At what biaxial strain in the (0001) plane does the maximum zone-centre phonon frequency without LO shift of MoN (P6_3/mmc) reach 642.81 cm⁻¹, within 2.00 cm⁻¹? This is determined by calculations with LDA in the unnamed plane-wave code. The available settings are limited to -1, 0, +1 and +2 %, and no runs can be made at other values.

A first run is made at +1 %. It gives 618.95 cm⁻¹.

This is too low. One run does not show which direction to take, so a second run is made at +2 %. It gives 609.74 cm⁻¹.

The last two runs, joined by a straight line, point to about −1.6 %. At −1 %, the nearest setting available, the result is 641.87 cm⁻¹.

Since this is within the tolerance, the search is closed, having taken three runs in total.